Task: find the share of Ga replaced by B at which the lattice parameter a of GaAlAs2 (P3m1) reaches 3.7587 Å, within 0.0200 Å. Each run calculates the lattice parameter a with PBEsol in VASP. The available settings are 0, 33.3, 66.7 and 100 %. Runs at other settings are not possible.

Run 1 at 0 %: 4.0002 Å. The value from the first run, made at an end of the range, is too high. The settings left all lie on one side. The next run uses 33.3 % and yields 3.8895 Å. The last two runs give a linear estimate of about 73 %, so the next run is at 66.7 %, the nearest available setting. It gives 3.7708 Å. This is within the tolerance, so the search ends.